**Among crystals that contain lanthanum, one crystal with the wanted maximum zone-centre phonon frequency without LO shift**

Calculations with SevenNet-0 in SevenNet 0.13.0 are used to identify which of 11 crystals that contain lanthanum reaches a maximum zone-centre phonon frequency without LO shift of 353.5 cm⁻¹, within 20.0 cm⁻¹. The candidates are treated one at a time.

The mean atomic mass is already known for each candidate and is listed in the following table.

| candidate | structure | mean atomic mass (u) |
|---|---|---|
| LaMnCuIr2As12 | P-1 | 91 |
| LaLu2BiO6 | P-3m1 | 79 |
| La2YScO6 | P-3m1 | 51 |
| LaSc2BiO6 | R32 | 53 |
| La2TiZnO6 | Fm-3m | 49 |
| LaSc2BiO6 | P4/mmm | 53 |
| LaCuO2 | P6_3/mmc | 59 |
| La2TeS2 | P-3m1 | 94 |
| LaScTiSnO6 | F-43m | 45 |
| La2AlInO6 | R-3 | 52 |
| LaTiRuSnO6 | F-43m | 50 |

The choice of candidates is guided by a trend seen in earlier results for crystals that contain lanthanum, in which a higher mean atomic mass is mostly accompanied by a lower maximum zone-centre phonon frequency without LO shift.

The first calculation, for LaSc2BiO6 (P4/mmm), yields 725.1 cm⁻¹. With the value above the target, LaLu2BiO6 is chosen for its higher mean atomic mass of 79 u. Its result is 557.3 cm⁻¹. The last result lies above the target, which points to a crystal with a higher mean atomic mass. La2TeS2, at 94 u, produces 208.2 cm⁻¹. Linear estimation gives a mean atomic mass of about 88 u for the target. Among the candidates left, LaMnCuIr2As12 lies nearest at 91 u, and its result is 242.3 cm⁻¹. No crystal emerged from this search. According to the results and the rule that steered it, the crystal in question ought to have a mean atomic mass of between 79 u and 91 u, but none of the candidates still untried lies there. The nearest value, 242.3 cm⁻¹, belonged to LaMnCuIr2As12.